Finding the biaxial strain in the (0001) plane at which Li2NbBiO6 (R-3) reaches a wanted volume per atom

At which biaxial strain in the (0001) plane does the volume per atom of Li2NbBiO6 (R-3) reach 12.083 Å³, within 0.010 Å³? We answer this with PBE calculations in SIESTA 5.4.2. Runs can be performed at -1, -0.5, 0, +0.5 and +1 %, but not at any intermediate setting.

Starting at 0 %, we obtain 11.948 Å³. The value we have is too low, and stretching a crystal usually gives it more volume. This places the next run at +0.5 %, which returns 12.022 Å³. Drawing a straight line through the latest two points puts the target near +0.91 %. At +1 %, the closest setting, the result is 12.088 Å³. That result meets the target of 12.083 Å³ within the tolerance, and we stop after three runs.